Finding the share of Mg replaced by Sb that gives Mg2PN3 (Cmc2_1) the gap between filled and empty levels we want

We want the share of Mg replaced by Sb at which the gap between filled and empty levels of Mg2PN3 (Cmc2_1) reaches 0.13 eV, within 0.20 eV, and we find it with r2SCAN+D3(BJ)-ATM calculations in the unnamed code. We don't relax the structures in these runs. That step uses HSE06, a different method, and happens first. We can only run calculations at 0, 6.25, 12.5 and 25 %, so those are the settings we have to work with.

The first run, at 6.25 %, gives 0.95 eV. That is too high, and one run doesn't tell us which way to go, so we try 0 % next, which gives 4.34 eV.

The last step takes us further off, so we switch sides and run 12.5 %. It gives 0.91 eV. That step goes the right way but not far enough, so we push on to 25 %, which gives 0.17 eV. We now hit 0.13 eV within the tolerance, which finishes the search after four runs.